## Finding the biaxial strain in the (010) plane that gives Sn2SeS (Pmn2_1) a set band gap

The band gap of Sn2SeS (Pmn2_1) depends on the biaxial strain in the (010) plane. We look for the setting that gives 0.97 eV, within 0.04 eV. Each run uses GLLB-SC in GPAW 26.7.0. The crystal structures come from an earlier relaxation with rev-vdW-DF2. Our data set gives results at -2, -1, 0, +1 and +2 % only.

The first run, at 0 %, gives 1.18 eV. The result lies too high. A single run cannot show the trend. We test −2 % and get 0.68 eV.

The linear estimate from the last two runs is about −0.8 %. The nearest setting we can use is −1 %. The result is 1.00 eV. The result is within the tolerance, so no further run is needed.